The aim is to find the biaxial strain in its plane that gives MoS2 (single layer) a film height of 3.03 Å, to within 0.01 Å. We run calculations with PBE in Quantum ESPRESSO to find it. The runs are limited to 0, +1.5, +3 and +4.5 %.

At 0 %, the first run gives 3.12 Å. The search started at one end of the range, and the result was too high. That leaves only the settings on one side. I chose +3 % for the next run. The result was 3.06 Å. Fitting a straight line to the last two runs, we expect the target at about +4.5 %. We run at +4.5 %, as close as we can get. The result is 3.04 Å. This is within the tolerance of the target, so the search ends.